Which of the crystals that contain germanium has the wanted mean nearest-neighbour distance

Here is how I searched 16 crystals that contain germanium for a mean nearest-neighbour distance of 1.784 Å, within 0.040 Å. The runs used r2SCAN in VASP, one candidate at a time. For guidance I used the mean atomic mass, which is known for all of them:

```
candidate    structure  mean atomic mass (u)
PdRuGe2         Pmn2_1                  88.2
MgCo6Ge6        P6/mmm                  62.6
CaGeO3            Pnma                  32.1
CoNi3Si2Ge2         Pm                  54.6
Si2Ge3Pb        Pmn2_1                  80.2
Ag2GePbS4         Ama2                  78.0
Si3Ge3N8           P-6                  29.6
Si2GeCO8            C2                  22.4
InAu4Ge             R3                 162.6
SiGeSn2           P2/m                  84.5
Cu3AgGe2S6          P1                  53.0
Zn3Ge           I4/mmm                  67.2
Ni3PtSi3Ge          Pm                  66.0
Si3Ge4Sn2C        Imm2                  62.4
Al7Si7Ge2         P3m1                  33.2
CoNi2PtGe4          Pm                  82.7
```

I chose by mean atomic mass. In earlier results for crystals that contain germanium, crystals with a higher mean atomic mass mostly have a larger mean nearest-neighbour distance.

I started with SiGeSn2, which gave 2.571 Å.

That is too high, so I picked a crystal with a lower mean atomic mass: Si2GeCO8, at 22.4 u. It gave 1.533 Å.

A straight line through the two latest results hits the target at a mean atomic mass of about 37.4 u. The best match left is Al7Si7Ge2, at 33.2 u, and it gave 2.416 Å.

From the last two results, a linear estimate suggests a mean atomic mass of about 25.5 u. So I ran Si3Ge3N8, whose mean atomic mass of 29.6 u is closest. That gave 1.762 Å.

The answer is Si3Ge3N8, with 1.762 Å. I needed four runs in total.